The question is at which strain along [110] under uniaxial stress the volume per atom of AlAs (zinc blende) reaches 22.36 Å³, within 0.03 Å³. Calculations with LDA in GPAW answer it. No runs can be made at settings other than -3, -1.5, 0, +1.5 and +3 %.

The first run is made at -1.5 %. It gives 22.22 Å³.

The current value is too low. It is known that stretching a crystal usually gives it more volume. The next setting is chosen on that basis. The run uses 0 %. It gives 22.38 Å³. The condition is fulfilled. No further runs are needed.